Using PBE in the unnamed code, we will calculate the band gap of 11 crystals that contain hafnium one by one until we find one at 2.430 eV, allowing a deviation of 0.100 eV.

Since the formation energy of each candidate was calculated earlier, we can list it right away:

| candidate | formation energy (eV/atom) |
|---|---|
| Zr3HfO8 (P-4m2) | −3.390 |
| BaHfFe2O6 (P4/mmm) | −1.894 |
| SrHf2SnO6 (Pmm2) | −2.879 |
| Hf2Si4Ge5C (P3m1) | 0.316 |
| ZrHfGe2O6 (P4/mmm) | −2.061 |
| HfTiV2Si8 (Cm) | −0.397 |
| ZrHfO4 (Pmn2_1) | −3.406 |
| HfNbCrN3 (P3m1) | −0.977 |
| ZrHfSi2O8 (C222) | −2.838 |
| HfPdO3 (R-3) | −1.846 |
| Zr2HfGeS8 (Pmm2) | −1.111 |

Among crystals that contain hafnium, those with a higher formation energy have mostly shown a smaller band gap in earlier results. That rule guides the choice here.

1. The first candidate is Hf2Si4Ge5C, and its band gap comes out as 0.000 eV.
2. That falls short, so the next candidate is Zr2HfGeS8, with a lower formation energy of −1.111 eV/atom. Its result is 0.199 eV.
3. This is too low, so a crystal with a lower formation energy is taken next: ZrHfSi2O8, with −2.838 eV/atom. It gives 3.618 eV.
4. Using a straight line through the two latest results, the estimate is a formation energy of about −2.238 eV/atom. Of the candidates left, ZrHfGe2O6 (−2.061 eV/atom) is closest, and its result is 1.381 eV.

After four runs, it is time to take stock. The rule behind the search, together with the results we have, places the wanted formation energy between −2.838 eV/atom and −2.061 eV/atom. No candidate that is still untried lies in that range. Of everything computed, ZrHfGe2O6 came nearest, at 1.381 eV.